At which pressure does the lattice parameter a of Pb2TeSe (R-3m) reach 4.4052 Å, within 0.0030 Å? I answer this with PBEsol calculations in VASP 6.6.1. My calculations cover 0, 0.5, 1 and 2 GPa and nothing else.

I start at 0 GPa, which gives 4.4345 Å. Because pressure usually shortens the lattice parameters and the current value is too high, the next setting to try is 0.5 GPa. It gives 4.4205 Å.

A linear estimate from the last two runs puts the target near 1.05 GPa, so I run at 1 GPa, the closest available setting. It gives 4.4067 Å. This result is within the tolerance, which ends the search after three runs.

The following table gives every run from the steps above, listed in the order I ran them.

```
pressure (GPa)   a (Å)
0               4.4345
0.5             4.4205
1               4.4067
```